Which of these 16 films that contain magnesium has a band gap of 3.024 eV, give or take 0.100 eV? We go through them one by one, computing the band gap with PBEsol in the unnamed code.

Earlier calculations provide the mean nearest-neighbour distance for all of the candidates, collected in this table:

| candidate | crystal structure | film | mean nearest-neighbour distance (Å) |
|---|---|---|---|
| SrMg2As2(10-11) | P-3m1 | 10.1 Å | 2.7301 |
| MgGa2SiN4(100) | I-42m | 11.4 Å | 1.8246 |
| Mg2Ge(311) | antifluorite | 13.4 Å | 2.6645 |
| MgCu4P2(001) | P4_2/mnm | 9.3 Å | 2.3085 |
| Mg2ZnCd2S5(100) | Imm2 | 4.0 Å | 2.3491 |
| MgGaInO4(11-20) | R3m | 8.4 Å | 1.9562 |
| MgSc2GeO6(010) | P2_1/c | 8.0 Å | 1.9128 |
| Mg2Pt(101) | I4/mcm | 14.7 Å | 2.6567 |
| Mg3N2(11-20) | R-3c | 8.1 Å | 2.0423 |
| Mg2Sc6O(111) | Fm-3m | 15.6 Å | 2.4109 |
| Mg2TaN3(010) | C2/m | 13.9 Å | 2.0750 |
| Mg2AlAgS4(100) | I-42m | 11.3 Å | 2.2990 |
| GdMgGa(10-10) | P-62m | 18.8 Å | 2.8728 |
| CeMgAl6(111) | – | 10 Å, Mg at the surface | 2.8727 |
| MgMnMo2N4(11-20) | P-3m1 | 5.7 Å | 2.0016 |
| MgTa2O6(010) | Pmn2_1 | 11.0 Å | 1.8969 |

We lean on earlier results for films that contain magnesium here, which show that those with a larger mean nearest-neighbour distance mostly have a smaller band gap.

Beginning with MgCu4P2(001), we get a band gap of 0.000 eV.

Since that is too low, MgTa2O6(010), with a smaller mean nearest-neighbour distance of 1.8969 Å, is next. Result: 3.620 eV.

A straight line through the last two results puts the target at a mean nearest-neighbour distance of about 1.9647 Å. Among the candidates left, MgGaInO4(11-20) comes nearest with 1.9562 Å, and it gives 1.823 eV.

We're below the target, so we pick MgSc2GeO6(010), whose mean nearest-neighbour distance of 1.9128 Å is smaller. That gives 3.018 eV.

So this is the crystal we were looking for.